To find which of 10 crystals of space group P6_3/mmc reaches a minimum optical phonon frequency of 68.33 cm⁻¹ within 2.00 cm⁻¹, the minimum optical phonon frequency is calculated for one candidate after another with PBEsol in SIESTA.

The following table gives the known mean atomic mass of every candidate.

| candidate | mean atomic mass (u) |
|---|---|
| Sn | 118.7 |
| LiTaO2 | 55.0 |
| SrAgP | 75.5 |
| ZnWN2 | 69.3 |
| LiNbO2 | 33.0 |
| GaAuO2 | 74.7 |
| ScInO3 | 41.6 |
| TaSnS2 | 90.9 |
| Pd | 106.4 |
| Au | 197.0 |

Among crystals of space group P6_3/mmc, a higher mean atomic mass mostly goes with a lower minimum optical phonon frequency, according to earlier results. The search uses this.

Run 1 is TaSnS2. Its minimum optical phonon frequency is 15.59 cm⁻¹.

The result falls short of the target. Next is a crystal with a lower mean atomic mass, ScInO3 (41.6 u), which gives 67.47 cm⁻¹.

It matches the target of 68.33 cm⁻¹. Search complete after two runs.